At which share of Br replaced by Cl does the formation energy of Cs2Mg2I3Br3 (Pm) come to -1.68 eV/atom, within 0.01 eV/atom? We answer this with PBEsol runs in GPAW 26.7.0. The setup allows runs at 0, 33.3, 66.7 and 100 % and at no other settings.

We start at 0 % and get -1.65 eV/atom. Since the first run already uses an extreme setting and its value is too high, the search can only move one way. 66.7 % is next and gives -1.72 eV/atom.

We fit a straight line to the last two runs, which hits the target near 29 %. The run at 33.3 %, closest to that, gives -1.68 eV/atom. That is within the tolerance. The search takes three runs in total.